### Lattice parameter b of TiSi2 (Fddd) as a function of pressure

The aim is to find the pressure at which TiSi2 (Fddd) has a lattice parameter b of 8.0157 Å to within 0.0100 Å. Each run is a PBEsol calculation in VASP. Calculations are available only at 0, 4, 8, 12 and 16 GPa.

The search begins at 4 GPa, with a result of 8.0904 Å. Because pressure usually shortens the lattice parameters, a value that is too high points to 12 GPa as the next setting. That run gives 7.9565 Å. A straight line through the last two results puts the target near 8.5 GPa. We run the nearest available setting, 8 GPa, and get 8.0201 Å. This is within the tolerance, so the search ends after three runs.

The runs, in the order in which they were made:

```
pressure (GPa),b (Å)
4,8.0904
12,7.9565
8,8.0201
```